Question: which of 10 crystals of three elements has a maximum zone-centre phonon frequency without LO shift of 592 cm⁻¹, within 20 cm⁻¹? Method: PBE in CP2K, one candidate per run. Earlier calculations provide these values of the mean nearest-neighbour distance:

```
candidate     structure  mean nearest-neighbour distance (Å)
Ba3BiN         P6_3/mmc                                2.970
ZrNb3O8            Cmmm                                2.055
TaNbS8             P422                                2.284
HfTiN2           P4/mmm                                2.200
YPtSb      half-Heusler                                2.872
CaAuAs         P6_3/mmc                                2.803
TiTaW2             Pmmm                                2.769
LaPd2Si2         I4/mmm                                2.629
Sc3In2N5         I4/mmm                                2.251
NbCuO3              R-3                                1.959
```

For crystals of three elements, the maximum zone-centre phonon frequency without LO shift mostly falls as the mean nearest-neighbour distance rises. Earlier results show this. The choice of the next candidate follows it.

1. The first candidate is HfTiN2. Its maximum zone-centre phonon frequency without LO shift comes out at 540 cm⁻¹.
2. The result is below the target. The next candidate should have a smaller mean nearest-neighbour distance. ZrNb3O8, at 2.055 Å, gives 589 cm⁻¹.

The search ends with this crystal, after two runs. Its result is within the tolerance.